Ba2ZrTiO6 (P4/mmm): which pressure gives a density of 6.41 g/cm³, to within 0.01 g/cm³? Calculations with PBEsol in Quantum ESPRESSO should answer this. Possible settings for the runs: 0, 2, 4, 6 and 8 GPa only.

Began at 0 GPa and got 6.19 g/cm³. The result is too low, and pressure raises the density. Moved to 2 GPa accordingly, which gives 6.27 g/cm³.

A straight line through the last two runs reaches the target at about 5.5 GPa. Nearest available setting is 6 GPa, which gives 6.40 g/cm³. This is close enough to 6.41 g/cm³, so the search ends here, after three runs.